Finding the pressure that gives LiTa2AgS6 (Cmmm) the wanted lattice parameter a

This part concerns LiTa2AgS6 (Cmmm). Using PET-OMAD-S calculations in UPET, I search for the pressure at which its lattice parameter a is 8.93 Å, give or take 0.01 Å. I have set up calculations at 0, 1.5, 3, 4.5 and 6 GPa only. Settings between these values are not possible.

I started at 1.5 GPa, which gives 9.05 Å.
The value so far was too high. Since pressure usually shortens the lattice parameters, I moved to 3 GPa, on the side this points to, and obtained 8.98 Å.
On a linear estimate through the last two runs, the target lies at about 4.1 GPa. I used 4.5 GPa, the nearest available, and obtained 8.93 Å.
This meets the target within the tolerance, so I concluded the search after three runs.